The target is a mean nearest-neighbour distance of 2.2018 Å for AlGa4P4N (R3m), within 0.0020 Å, and the setting to find is the biaxial strain in the (0001) plane. The runs used LDA in SIESTA. The setup allows runs at -4.5, -3, -1.5 and 0 % and at no other settings.

The first setting is -4.5 %. The result is 2.1739 Å. The value so far is too low. Since stretching a crystal usually moves its atoms apart, the next run was -3 %, which gave 2.1877 Å.

Drawing a straight line through the last two results puts the target near -1.5 %. I ran the nearest setting, -1.5 %, and got 2.2025 Å. This lies within the tolerance of the target, which ends the search.

Here are the runs, in the order in which they were made:

```json
[
  {"strain (%)": -4.5, "mean nearest-neighbour distance (Å)": 2.1739},
  {"strain (%)": -3, "mean nearest-neighbour distance (Å)": 2.1877},
  {"strain (%)": -1.5, "mean nearest-neighbour distance (Å)": 2.2025}
]
```